The question here is which of 11 crystals that contain aluminium has a minimum direct gap of 8.266 eV, within 0.200 eV. We calculate the minimum direct gap one candidate at a time with vdW-DF-cx in SIESTA.

Each candidate's mean nearest-neighbour distance is already known from earlier calculations, and the table collects them:

```
candidate   structure  mean nearest-neighbour distance (Å)
AlGa2Sb3        I-4m2                                2.681
AlF3        ReO3 type                                1.817
AlCuO2           R-3m                                1.881
AlBAsN          P-6m2                                1.897
ZrAl2Ru         F-43m                                2.744
Al2AsP            R3m                                2.415
InAlSb2         P-4m2                                2.735
Al2SbAs         P-4m2                                2.552
AlGa2SbAs2         Cm                                2.513
BaAlSiH          P3m1                                2.156
AlCl3            C2/m                                2.352
```

We can use a trend from earlier results: among crystals that contain aluminium, when the mean nearest-neighbour distance goes up, the minimum direct gap mostly goes down. So when the minimum direct gap should be smaller, we pick a candidate whose mean nearest-neighbour distance is larger.

1. The first candidate is BaAlSiH, which gives 1.204 eV.
2. As the result falls short of the target, AlF3, with a smaller mean nearest-neighbour distance of 1.817 Å, is calculated next and gives 8.330 eV.

The answer is AlF3, with 8.330 eV, found after two runs.